Suppose we need a crystal with a density of 4.802 g/cm³, within 0.090 g/cm³, from a set of 9 crystals that contain phosphorus. Calculations with MACE-MPA-0+D3(BJ) in MACE are done for one candidate after another. The following table gives the known mean atomic mass for every candidate.

| candidate | mean atomic mass (u) |
|---|---|
| Mg3ZnSi4P8 (P1) | 31.2 |
| ZnSnAsP (I2_12_12_1) | 72.5 |
| In8AsP7 (Cm) | 75.6 |
| Ga5As2P3 (I-4m2) | 59.1 |
| AlGa2As2P (Imm2) | 57.9 |
| Al3Ga2InAs4P2 (P1) | 58.1 |
| AlGa2In3As3P3 (P31c) | 69.0 |
| SiP2O7 (P6_3/m) | 20.2 |
| P2H2C9S2Cl2 (P-1) | 18.1 |

Since earlier results for crystals that contain phosphorus show that a higher mean atomic mass mostly goes with a higher density, this trend serves as a guide in the search.

For SiP2O7, the first candidate, the result is 2.872 g/cm³. That falls short, so a crystal with a higher mean atomic mass is next. For AlGa2As2P, with a mean atomic mass of 57.9 u, we find 4.388 g/cm³. A linear estimate from the last two results suggests a mean atomic mass near 68.2 u. The closest remaining candidate is AlGa2In3As3P3, at 69.0 u, which yields 4.717 g/cm³. This crystal is the one we were looking for, found after three runs.